### Finding a suitable maximum zone-centre phonon frequency without LO shift among crystals that contain nitrogen

Here the question is which of 10 crystals that contain nitrogen reaches a maximum zone-centre phonon frequency without LO shift of 1085.6 cm⁻¹, within 20.0 cm⁻¹. The candidates are calculated with r2SCAN in the unnamed plane-wave code, one at a time.

The following table shows the mean nearest-neighbour distance of the candidates, as found in earlier calculations.

| candidate | mean nearest-neighbour distance (Å) |
|---|---|
| B2PN (P-4m2) | 1.74 |
| MgGeAsN (P3m1) | 2.05 |
| SnPN3 (Amm2) | 1.72 |
| Ba2H3S6N (P-62m) | 1.78 |
| ZrNbN (P3m1) | 2.22 |
| Al3AsPN (P3m1) | 2.16 |
| YScInN3 (I4mm) | 2.27 |
| Sc3AlGaN5 (Cm) | 2.12 |
| Ta3VN4 (P-6m2) | 2.18 |
| TaNb3N4 (P-6m2) | 2.21 |

Among crystals that contain nitrogen, earlier results show a general pattern: where the mean nearest-neighbour distance is larger, the maximum zone-centre phonon frequency without LO shift is mostly lower. This helps guide the search. Our first choice is MgGeAsN, and its maximum zone-centre phonon frequency without LO shift turns out to be 702.5 cm⁻¹. That is too low, so the next candidate should have a smaller mean nearest-neighbour distance: B2PN, at 1.74 Å. It gives 920.6 cm⁻¹. Below the target: a smaller mean nearest-neighbour distance is needed, and SnPN3, at 1.72 Å, gives 1097.7 cm⁻¹. Since the result lies within the tolerance of the target, this is the crystal we were searching for.